Which of these 14 crystals of space group C2/m has a longitudinal speed of sound of 6.8 km/s, within 0.1 km/s? To answer that, the candidates were calculated one at a time with PET-OMat-S in UPET 0.3.1. Here is the volume per atom of each candidate, taken from earlier calculations:

| candidate | volume per atom (Å³) |
|---|---|
| Sc4AlGaN6 | 10.8 |
| Ni2PbAs2H2O10 | 11.5 |
| SrZrAl8 | 20.2 |
| Ta3Nb2C5 | 11.3 |
| Nb3V2N5 | 10.2 |
| MnFeCo2 | 11.5 |
| Hf2W3Si10 | 14.6 |
| Al2NiAg | 14.6 |
| Ni2Mo3 | 13.7 |
| V3Cr2N5 | 8.8 |
| Ge6Te2Se3S | 24.1 |
| Mg | 22.7 |
| Fe2Co5 | 11.1 |
| MnCo3 | 10.9 |

Among crystals of space group C2/m, a larger volume per atom has mostly gone with a lower longitudinal speed of sound in earlier results. I used that to guide the choice.

I started with Mg, which gives 5.5 km/s.

Too low, so the next choice is a crystal whose volume per atom is smaller. That is SrZrAl8, at 20.2 Å³, and it comes out at 5.6 km/s.

The result is below the target. I therefore moved to a crystal with a smaller volume per atom, namely Hf2W3Si10 (14.6 Å³), which gives 5.9 km/s.

The value is too low. Going to a smaller volume per atom leads to Ni2PbAs2H2O10 at 11.5 Å³, which gives 4.8 km/s.

The rule of thumb did not hold for Ni2PbAs2H2O10, whose value moved away from the target. The volume per atom is only part of the picture, and the search goes on. Since the value falls short, the next candidate is V3Cr2N5, whose volume per atom of 8.8 Å³ is smaller. The result is 8.2 km/s.

The last two results, joined by a straight line, reach the target at a volume per atom near 9.9 Å³. Nb3V2N5 is the nearest remaining candidate, at 10.2 Å³, and comes out at 6.8 km/s.

This is close enough to the target of 6.8 km/s, so the search ends here, after six runs.